**Adjusting biaxial strain in the (001) plane to reach a chosen density in Zr4Cr2C3N3 (P4mm)**

Task: find the biaxial strain in the (001) plane at which the density of Zr4Cr2C3N3 (P4mm) reached 6.70 g/cm³, within 0.02 g/cm³. Calculations were run with PBE in VASP. Only the settings -2, -1, 0, +1 and +2 % were available for runs.

First run at 0 %: 6.51 g/cm³. Since the value was too low and stretching a crystal usually lowers its density, the setting was moved to -2 %. That run gave 6.71 g/cm³. The result lay within the tolerance, so the search stopped there.